Which of the crystals of three elements has the wanted minimum optical phonon frequency

We look among 10 crystals of three elements for one whose minimum optical phonon frequency is 51 cm⁻¹, to within 3 cm⁻¹. Each candidate is calculated separately with PBEsol in VASP.

The table lists the bulk modulus of every candidate, taken from earlier calculations.

```
candidate          bulk modulus (GPa)
Mg3ZnF8 (Pmmm)                  104.5
Rb3NbO8 (I-42m)                  32.3
BaMg2Sb2 (P-3m1)                 39.6
LuPO4 (I4_1/amd)                157.1
InNiSb2 (P-4m2)                  54.4
Zr2PC (P-3m1)                   176.1
Cr6CdGe (Pm-3)                  210.3
Ti3Rh2Mo (P4/mmm)               200.4
In3BiO6 (R3)                    145.6
TaNbAs2 (Imm2)                  184.2
```

The choice is guided by earlier results for crystals of three elements, in which a higher bulk modulus mostly meant a higher minimum optical phonon frequency.

First candidate: LuPO4. Its minimum optical phonon frequency comes out at 112 cm⁻¹. Above target. Next is InNiSb2, with a lower bulk modulus of 54.4 GPa. Result: 52 cm⁻¹. This crystal meets the condition, and the search ends here.